## The band gap we want: a search through crystals that contain arsenic

The question is which of 11 crystals that contain arsenic has a band gap of 0.40 eV, within 0.03 eV. I calculate the band gap with WC in PySCF 2.15.1, one candidate at a time. For the structures, I rely on relaxations done with PBEsol before the present calculations. The table below lists the mean atomic mass of each candidate, which is already known.

```
candidate       structure  mean atomic mass (u)
Nb2AsP              P-6m2                 72.93
TmNiAs       half-Heusler                100.85
Ba2CdAs2           Cmc2_1                107.38
InB5As6                Cm                 51.53
Al2In3As3P2            Cm                 68.51
Al2AsP              P-4m2                 39.96
AlGaIn2As4          P-42m                 78.25
ErAs            rock salt                121.09
Ga3As2P                Cc                 65.00
Ba2SnAs2           Cmc2_1                108.64
MoAs2                C2/m                 81.93
```

I let earlier results for crystals that contain arsenic guide the choice. In those, the band gap is mostly smaller where the mean atomic mass is higher.

Nb2AsP goes first, at 0.00 eV.

Since the result lies below the target, I pick InB5As6, whose mean atomic mass is lower at 51.53 u. It gives 0.57 eV.

From the last two results, a straight line gives about 57.91 u for the mean atomic mass. I take Ga3As2P (65.00 u), the nearest candidate left, and get 0.79 eV.

With Ga3As2P, the result gets worse instead of better, so the mean atomic mass does not settle everything. Since the result lies above the target, I pick Al2In3As3P2, whose mean atomic mass is higher at 68.51 u. It gives 0.42 eV.

That is within the tolerance, so this is the crystal the search was for.